# Finding the strain along [11-20] under uniaxial stress that gives SnS2 (P6_3mc) the median optical transition energy I want

The aim is to locate the strain along [11-20] under uniaxial stress for which the median optical transition energy of SnS2 (P6_3mc) comes to 5.836 eV within 0.006 eV, using r2SCAN+D3(BJ) in VASP. Runs are only possible at -2, -1, 0, +1 and +2 %, so the answer has to come from one of those settings.

Starting at 0 %, the calculation yields 5.867 eV. The value is above the target. With only one run there is no way to know which direction helps, so a second calculation at +1 % follows and yields 5.832 eV. That is within the tolerance of the target, so the search stops here. If the value is to be 5.836 eV exactly, interpolation between the runs gives about +0.89 %.